To find which of 9 crystals that contain germanium has a minimum direct gap of 0.969 eV within 0.200 eV, calculations with MS2 in GPAW 26.7.0 were carried out candidate by candidate. Relaxation of the crystal structures had been carried out with PBEsol before these calculations.

The following table gives the known mean atomic mass of every candidate.

```
candidate,structure,mean atomic mass (u)
Si6Ge5Sn,P3m1,54.20
SiGeO4,C2,27.45
ZnGeN2,Pna2_1,41.51
SiGeO4,I-4,27.45
Si3Ge3N8,P-6,29.59
TiNiGe,half-Heusler,59.73
HfNiGe,half-Heusler,103.27
Y2SiGeO7,Cm,35.50
ZrNiGe,half-Heusler,74.18
```

For crystals that contain germanium, earlier results indicate that the minimum direct gap is mostly smaller where the mean atomic mass is higher. This was taken into account when the candidates were chosen.

The first candidate is SiGeO4 (C2), whose minimum direct gap was calculated as 4.793 eV. As the value exceeded the target, ZrNiGe, whose mean atomic mass is higher at 74.18 u, was calculated next and gave 1.077 eV. This crystal is thus the one that was looked for, and no further candidates were calculated.